**Screening of crystals of three elements for a prescribed minimum direct gap**

Objective: identify which of 16 crystals of three elements has a minimum direct gap of 3.120 eV, within 0.200 eV. The minimum direct gap is calculated for one candidate at a time with RPBE in VASP. Prior to these calculations, all structures were relaxed with PBEsol.

The following table gives the mean atomic mass of every candidate, which is available in advance.

| candidate | mean atomic mass (u) |
|---|---|
| LaInO3 (R-3c) | 60 |
| ZrTiO4 (P-4m2) | 34 |
| Lu2Zr2O7 (Fd-3m) | 59 |
| ScTaO4 (P-4m2) | 48 |
| HfNiSi (half-Heusler) | 88 |
| Hf4SeS7 (R3m) | 85 |
| YAlN2 (P3m1) | 36 |
| Al3As2P (Cmc2_1) | 44 |
| Na2SO4 (Fddd) | 20 |
| WSiO5 (Pm) | 42 |
| MgGeO3 (R-3) | 29 |
| Na2PtH6 (Fm-3m) | 27 |
| MgSiN2 (R-3m) | 20 |
| TaAlO4 (C2/c) | 45 |
| LiAgCl2 (P4/mmm) | 46 |
| Pb5Se4S (I4/mmm) | 138 |

In earlier results for crystals of three elements, crystals with a higher mean atomic mass mostly had a smaller minimum direct gap, and this is used to direct the search.

Candidate 1: MgGeO3. Calculated minimum direct gap: 4.221 eV.

The value is too high. ScTaO4, with its higher mean atomic mass of 48 u, is calculated next and yields 3.019 eV.

The value lies within the tolerance around the target of 3.120 eV, so this crystal is the one sought.